Which of 13 sheets that contain sulfur has an electron affinity of 4.84 eV, to within 0.10 eV? The electron affinity is calculated with MS2 in GPAW, one candidate at a time. The crystal structures had been relaxed beforehand with PBE.

We begin with the band gap of each candidate, known from previous calculations and set out below.

```
candidate  band gap (eV)
VReS4              1.160
WMoS4              1.721
Ge4SeS3            1.640
GeSnSe2S2          0.516
Ge4Se3S            1.322
WMoSe2S2           1.581
GeS                1.876
Ge2SeS             1.451
GeBiSbS4           1.124
Hf3TeS5            1.109
HfSnS4             0.710
SiGeSe2S2          0.350
HfS2               1.563
```

We are guided by earlier results for sheets that contain sulfur: within this group, a larger band gap mostly goes with a smaller electron affinity.

For the first candidate, GeS, we obtain an electron affinity of 3.30 eV. That is too low, so we turn to a crystal with a smaller band gap: VReS4, whose band gap is 1.160 eV. It gives 4.61 eV. Drawing a straight line through the two most recent results, we expect the target near a band gap of 1.034 eV. The closest remaining candidate is Hf3TeS5, at 1.109 eV, which yields 4.99 eV. To bring the value down, we move to GeBiSbS4, whose band gap of 1.124 eV is larger. Its result is 4.88 eV. So this is the crystal we were seeking, and no further candidates need be examined.